Tuning the volume per atom of Nb3Au2 (I4/mmm) by strain along [001] under uniaxial stress

Calculations with r2SCAN in VASP were used to determine at which strain along [001] under uniaxial stress the volume per atom of Nb3Au2 (I4/mmm) came to 17.85 Å³, within 0.02 Å³. Runs were possible at -3, -1.5, 0, +1.5 and +3 % and at no intermediate or further settings.

The first value obtained, at 0 %, was 17.67 Å³. At this stage the result was too low. It is known that stretching a crystal usually gives it more volume, so the search moved to +1.5 %. There the value was 17.76 Å³. A linear estimate from the last two runs put the target at about +3.0 %, so the next run was made at the nearest available setting, +3 %. It gave 17.84 Å³. This was within the tolerance, and the search ended there.